Among 11 crystals of space group R-3m, we search for one whose elastic constant C11 is 79.74 GPa within 10.00 GPa. The candidates are calculated one by one with PBE, using SIESTA.

Earlier calculations provide the volume per atom of every candidate, as summarized in the following table.

```
candidate,volume per atom (Å³)
ScInN2,12.406
LiInSe2,22.421
Zn2BiBr,24.793
LaOF,16.185
KYF4,16.530
NiW,13.874
MgAl,19.631
BaHgO2,24.297
BaSnS2,29.650
SrCdF4,15.359
BaHgS2,39.683
```

In crystals of space group R-3m, as earlier results show, the elastic constant C11 mostly decreases as the volume per atom becomes larger. This served as our guide in the search.

1. Our first candidate, SrCdF4, gives an elastic constant C11 of 113.16 GPa.
2. To bring the value down, we take KYF4, which has a larger volume per atom (16.530 Å³). This gives 100.98 GPa.
3. Too high, so we move to a larger volume per atom. The candidate MgAl has 19.631 Å³ and gives 82.29 GPa.

That matches the target of 79.74 GPa, and the search stops after three runs.